### Screening films that contain titanium by minimum direct gap

Calculations with r2SCAN in VASP 6.6.1 are run on 13 films that contain titanium, one after the other, until one has a minimum direct gap of 0.685 eV within 0.100 eV.

Earlier calculations provide the mean nearest-neighbour distance for all candidates. They are listed here.

```
candidate       crystal structure    film  mean nearest-neighbour distance (Å)
Li2TiO3(010)                 C2/c   8.6 Å                                 1.90
TiCoSb(110)          half-Heusler  10.4 Å                                 2.44
TiGeO4(010)                  Cmmm   6.5 Å                                 1.84
Zr2HfTiO8(010)               Cmmm  10.3 Å                                 1.99
HfTiO4(010)              P2_12_12   5.1 Å                                 1.86
HfTiS4(010)                  Cmmm   8.4 Å                                 2.36
TiSi3C4(11-20)               P3m1   7.8 Å                                 1.85
ZrHfTi2O8(010)               Imm2  10.1 Å                                 1.92
ZrTiO4(001)                  P2_1  15.3 Å                                 1.95
MgTi2O5(001)                 Cmcm  10.0 Å                                 1.84
MgTiO3(001)                  C2/m   6.4 Å                                 1.91
TiRuTe(110)          half-Heusler   8.6 Å                                 2.51
TiSnS4(110)                  Imma   7.5 Å                                 2.39
```

For films that contain titanium, a larger mean nearest-neighbour distance mostly goes with a smaller minimum direct gap. The choice of candidate follows this.

A first calculation on MgTiO3(001) gives 3.538 eV. Too high. Next is TiRuTe(110), whose mean nearest-neighbour distance is larger at 2.51 Å. The result is 0.396 eV. The linear estimate for the mean nearest-neighbour distance is about 2.45 Å. TiCoSb(110) comes closest among the remaining candidates, at 2.44 Å. Result: 0.326 eV. Contrary to the rule of thumb, the result for TiCoSb(110) moved away from the target. The mean nearest-neighbour distance is not the only factor here. We go on. To bring the value up, a crystal with a smaller mean nearest-neighbour distance is chosen. This is HfTiS4(010) (2.36 Å), which gives 0.712 eV. This meets the target of 0.685 eV. The search ends here.